We determine the thickness of a film with (001) faces at which TiRuSi (Pnma) has a work function of 3.55 eV. The tolerance is 0.01 eV. Calculations use r2SCAN as implemented in VASP 6.6.1. We used structures relaxed previously with PBE. Calculations are available only at 3.6, 7.2, 10.9 and 14.5 Å.

The first run, at 3.6 Å, gives 3.96 eV. Starting from the end of the range gives a value that exceeds the target. All remaining settings lie on one side. The next choice is 7.2 Å, giving 3.62 eV. We are moving in the right direction. The step was too small, so we try 10.9 Å. The result is 3.58 eV. The previous step helped but did not reach the target. We extend to 14.5 Å, which gives 3.55 eV. With this result inside the tolerance, the search stops.